**The biaxial strain in the (001) plane that brings Si5GeN8 (I-4) to a chosen volume per atom**

The volume per atom of Si5GeN8 (I-4) should come to 10.35 Å³, within 0.03 Å³. The question is which biaxial strain in the (001) plane achieves this, and PBE calculations in VASP 6.6.1 settle it. The calculations could be run only at -3, -1.5, 0, +1.5 and +3 %.

A first run at −3 % returns 9.76 Å³. The value stands too low at this point. Because stretching a crystal usually gives it more volume, the right move is clear. The search goes to 0 %. There it finds 10.05 Å³. The last two runs define a straight line. It hits the target at roughly +3.1 %. At +3 %, the nearest setting, the value is 10.33 Å³. That is within the tolerance, so the search ends here.